Which pressure brings the minimum direct gap of RbCl (rock salt) to 5.053 eV, give or take 0.010 eV? The calculations below, done with PBEsol in VASP 6.6.1, settle it. As for the grid, it covers 0, 0.5, 1 and 2 GPa and nothing in between, since no other settings could be run.

Starting at 0 GPa, the result is 4.893 eV. With the first run at the end of the range already too low, the search could only move one way. Running 1 GPa gave 5.052 eV. That meets the target: 1 GPa gives 5.052 eV, after two runs.